The question is at which biaxial strain in the (110) plane the isotopically pure lattice thermal conductivity at 300 K of MgO (rock salt) reaches 55 W/(m K), within 1 W/(m K). Calculations with PBEsol in VASP answer it. Runs are available only at the following settings: -1, 0, +1 and +2 %.

Starting at −1 % gives a value of 74 W/(m K). The opening run used the extreme setting at one end. Its value lay above the target. The remaining candidates all lie on one side of it. Of these, +1 % comes next. It yields 54 W/(m K).

The tolerance is met. The search is complete after two runs. A value of exactly 55 W/(m K) is expected near +0.90 %, by interpolation between the runs.